## The share of N replaced by P that gives BN (wurtzite) a chosen density

At which share of N replaced by P does the density of BN (wurtzite) reach 3.491 g/cm³? A deviation of 0.030 g/cm³ is allowed. The runs use PBEsol in the unnamed code. The settings at which a calculation may be performed are restricted to 0, 16.7, 66.7, 83.3 and 100 %.

The first run is at 66.7 %. It gives 3.179 g/cm³. Too low so far. One point cannot show the trend. The next run is at 16.7 %, and it gives 3.388 g/cm³.

The result came closer to the target. The next run moves further, to 0 %. It yields 3.507 g/cm³. The target is met within the tolerance. That ends the search after three runs. Between the runs, the value 3.491 g/cm³ is reached at roughly 2.2 %. This comes from interpolation.